Which of 11 crystals of space group P4mm has a density of 7.44 g/cm³, within 0.30 g/cm³? We calculate the density for one candidate at a time, with PBE in GPAW 26.7.0. For all candidates the mean atomic mass is known in advance. Here it is:

```
candidate   mean atomic mass (u)
Al2CuRu                       55
W2Si3Ge                       87
ZrNbZn2                       79
RbNaHI                        59
SrZrNi4Si4                    53
CaTiS3                        37
MnGaNiAg                      73
Al2CoRu                       53
Na2TaNbO6                     42
Zr2ZnPt                      111
LaB5P                         32
```

We draw on earlier results for crystals of space group P4mm. In these, a higher mean atomic mass mostly means a higher density. That steers the choice. W2Si3Ge goes first. It gives 10.27 g/cm³. We need a lower value, so we move to a lower mean atomic mass. RbNaHI has 59 u and gives 2.80 g/cm³. Below the target. Next comes ZrNbZn2, with a higher mean atomic mass of 79 u. It gives 7.52 g/cm³. This crystal fits the target of 7.44 g/cm³. We end the search here.